For 13 crystals of space group Fm-3m, the task is to find one whose net spin moment per atom equals 0.44 μB within 0.06 μB, by calculating the net spin moment per atom of single candidates in CP2K with PBEsol. For each candidate, the density of states near the Fermi level has been obtained in earlier calculations. These values are listed here.

\begin{tabular}{lr}
\hline
candidate & DOS within 0.2 eV of the Fermi level (states/eV per atom) \\
\hline
AlFe3 & 0.854 \\
Na2OsBr6 & 0.468 \\
Ba2FePbO6 & 0.106 \\
Ru3Si & 1.294 \\
Tl2OsBr6 & 0.480 \\
K2OsBr6 & 0.508 \\
Ba2TaRuO6 & 0.338 \\
Fe3Sn & 0.836 \\
Sr2MgOsO6 & 0.384 \\
Ca2MgOsO6 & 0.387 \\
Cs2NaCoF6 & 0.756 \\
Rb2OsBr6 & 0.540 \\
Cs2TiInH6 & 0.635 \\
\hline
\end{tabular}

Among crystals of space group Fm-3m, a higher density of states near the Fermi level has mostly been found together with a larger net spin moment per atom in earlier results, and the search is guided accordingly. Starting with K2OsBr6, a value of 0.22 μB was obtained. As the last result is too low, Cs2TiInH6, with a higher density of states near the Fermi level (0.635 states/eV per atom), was calculated next and gave 0.10 μB. Contrary to expectation, Cs2TiInH6 gave a result further from the target, so the density of states near the Fermi level cannot serve as the sole guide. Further candidates are considered. To bring the value up, the next pick had a higher density of states near the Fermi level. It was Fe3Sn, whose density of states near the Fermi level was 0.836 states/eV per atom, and the result was 1.64 μB. A straight line through the last two results put the target at a density of states near the Fermi level of about 0.679 states/eV per atom. Of the remaining candidates, Cs2NaCoF6 came nearest (0.756 states/eV per atom) and gave 0.40 μB. The value falls within the tolerance, so the search was stopped at this crystal.